Finding the right biaxial strain in its plane for a chosen ionisation energy in SnO (single layer)

The task is to find the biaxial strain in its plane at which SnO (single layer) has an ionisation energy of 5.62 eV, within 0.01 eV, using PBEsol calculations in GPAW 26.7.0. Not every setting is open to calculation. Runs can be carried out at -2, -1, 0, +1 and +2 % only.

At 0 %, the starting point, the result is 5.54 eV. Since the result falls short and one run cannot tell the direction, another run at +1 % is made. The result is 5.48 eV. By a linear estimate from the last two runs, the target lies near -1.3 %. The run at -1 %, the nearest setting available, gives 5.59 eV. Going by a straight line through the last two runs, the target should be near -1.5 %. The nearest setting, -2 %, produces 5.64 eV. The two neighbouring settings -2 % and -1 % straddle the target of 5.62 eV, but neither result is close enough to count. The smaller miss belongs to -2 %, with 5.64 eV. Joining the two results with a straight line puts the target at about -1.6 %.